### Target maximum zone-centre phonon frequency without LO shift in crystals of space group R-3c that contain oxygen

We search 9 crystals of space group R-3c that contain oxygen for a maximum zone-centre phonon frequency without LO shift of 646 cm⁻¹, within 30 cm⁻¹. One candidate is calculated at a time, with PET-OMAD-S in UPET. The following table gives the known mean nearest-neighbour distance of the candidates. All values are from earlier calculations.

\begin{tabular}{lr}
\hline
candidate & mean nearest-neighbour distance (Å) \\
\hline
Al2O3 & 1.8626 \\
LaGaO3 & 2.0730 \\
InBO3 & 1.5389 \\
ZnCO3 & 1.4533 \\
La2O3 & 2.3729 \\
AlBO3 & 1.4908 \\
CdCO3 & 1.4920 \\
GaBO3 & 1.5035 \\
NaNO3 & 1.4854 \\
\hline
\end{tabular}

The choice follows a trend seen in earlier results for crystals of space group R-3c that contain oxygen. When the mean nearest-neighbour distance is larger, the maximum zone-centre phonon frequency without LO shift is mostly lower.

The first candidate is La2O3. Its maximum zone-centre phonon frequency without LO shift comes out as 470 cm⁻¹. The result is below the target. Next is LaGaO3, whose mean nearest-neighbour distance is smaller, at 2.0730 Å. It gives 665 cm⁻¹. This crystal meets the target of 646 cm⁻¹. The search ends here.